For Zr3N2O3 (Cmcm), the biaxial strain in the (001) plane is varied until the band gap comes within 0.01 eV of 2.75 eV, with each setting calculated in CP2K 2026.2 at the PBE level. Only the settings -1.2, 0, +1.2 and +2.4 % are available for runs.

A first calculation at 0 % yields 2.79 eV.

Because a single run gives no indication of how the setting should be changed to lower the value, a second run is performed at −1.2 %. The result is 2.75 eV.

With this result inside the tolerance, the search is complete after two runs.